### Matching a target ionisation energy within a set of films with (100) faces

Objective: one of 12 films with (100) faces with an ionisation energy of 9.88 eV, to within 0.20 eV. Method: PBE0@PBE in GPAW 26.7.0, one candidate per run. All structures had been relaxed with r2SCAN prior to these calculations. From earlier calculations, the candidates have the following band gaps:

<table>
<tr><th>candidate</th><th>crystal structure</th><th>film</th><th>band gap (eV)</th></tr>
<tr><td>KHF2(100)</td><td>I4/mcm</td><td>14.0 Å</td><td>9.777</td></tr>
<tr><td>B3Sb2As(100)</td><td>Imm2</td><td>7.2 Å</td><td>1.742</td></tr>
<tr><td>Al2BAsP2(100)</td><td>Imm2</td><td>3.7 Å</td><td>3.397</td></tr>
<tr><td>Mg5Te3Se2(100)</td><td>C2/m</td><td>9.2 Å</td><td>3.018</td></tr>
<tr><td>SnSiO4(100)</td><td>P-42_1m</td><td>9.1 Å</td><td>4.600</td></tr>
<tr><td>LaLuO3(100)</td><td>P2_1/m</td><td>11.9 Å</td><td>5.648</td></tr>
<tr><td>GaB2As3(100)</td><td>Imm2</td><td>3.6 Å</td><td>2.923</td></tr>
<tr><td>Al2GaInN4(100)</td><td>I-4</td><td>4.5 Å</td><td>2.503</td></tr>
<tr><td>BaZrO3(100)</td><td>I4/mcm</td><td>9.0 Å</td><td>5.999</td></tr>
<tr><td>AlGaInN3(100)</td><td>P2_1</td><td>9.8 Å</td><td>3.175</td></tr>
<tr><td>Pb2SeS(100)</td><td>Pmn2_1</td><td>4.3 Å</td><td>2.938</td></tr>
<tr><td>CsCSN(100)</td><td>Pnma</td><td>11.9 Å</td><td>5.871</td></tr>
</table>

The selection is guided by earlier results for films with (100) faces: in these, band gap and ionisation energy mostly increase together.

The first calculation, for AlGaInN3(100), yields 6.61 eV. The value falls short of the target. BaZrO3(100), whose band gap is larger at 5.999 eV, is calculated next. It gives 7.42 eV. The result is too low. Next is a crystal with a larger band gap: KHF2(100), with 9.777 eV. It gives 10.45 eV. Over three runs, the search yields no match. A band gap between 5.999 eV and 9.777 eV is indicated for the sought crystal by the data obtained and by the search rule. Among the untried candidates, none lies within these bounds. KHF2(100) gives the closest result, 10.45 eV.